Selecting a crystal from crystals that contain europium by its maximum atomic spin moment

The task is to identify, among 11 crystals that contain europium, a crystal whose maximum atomic spin moment equals 6.73 μB within 0.01 μB. Calculations are performed with PBE+U in VASP 6.6.1 for one candidate at a time. The table below gives, for each candidate, the volume per atom obtained in earlier calculations.

```
candidate,volume per atom (Å³)
EuIr6Ge4 (P-6m2),16.3
Eu5Ir3Pb2 (I2_13),28.2
EuY2O4 (spinel),16.9
EuPt4B (P6/mmm),16.9
EuIn2As2 (P6_3/mmc),29.0
Eu2TaAg3N4 (C2/c),18.2
SrEu2In4Sn (Cmcm),31.2
EuOs2B2 (Fddd),15.4
Eu2Ga9Ir3 (Cmcm),17.8
Sr2Eu2Pd7Sn9 (P-4m2),24.4
EuAlIn6Pt2 (I4/mmm),23.6
```

Earlier results for crystals that contain europium show that those with a larger volume per atom mostly also have a larger maximum atomic spin moment, and this guides the choice of the next candidate.

The calculation for EuIr6Ge4, the first candidate, yields 6.67 μB. This is too low, so the next candidate should have a larger volume per atom. We choose Sr2Eu2Pd7Sn9, whose volume per atom is 24.4 Å³, and obtain 6.73 μB. That agrees with the target of 6.73 μB closely enough, so this is the crystal in question, and the search stops.